So for NbVS4 (Cmmm), we're looking for the pressure where the lattice parameter a comes out at 8.221 Å, within 0.007 Å. The runs are PBEsol, done in VASP 6.6.1. Runs are possible at 0, 2, 4 and 8 GPa. That's the full list.

The first run is at 2 GPa, and it gives 8.175 Å.
Our value is too low. Because pressure usually shortens the lattice parameters, the next step is 0 GPa. It gives 8.217 Å.
That is within the tolerance. We stop here.